# Log: minimum direct gap of PtS (P4_2/mmc) as a function of biaxial strain in the (001) plane

Question for this entry: at which biaxial strain in the (001) plane does the minimum direct gap of PtS (P4_2/mmc) come to 0.43 eV (within 0.01 eV)? I answer it with PBEsol runs in VASP. The settings open to me are -3, -2, -1 and 0 %, and nothing else.

At -3 % the result is 0.33 eV. My starting point was already at the end of the range, and the result there was too low. That leaves only one direction to go, so the next run was -1 %, which gave 0.43 eV. This one is within tolerance: 0.43 eV at -1 %, after two runs.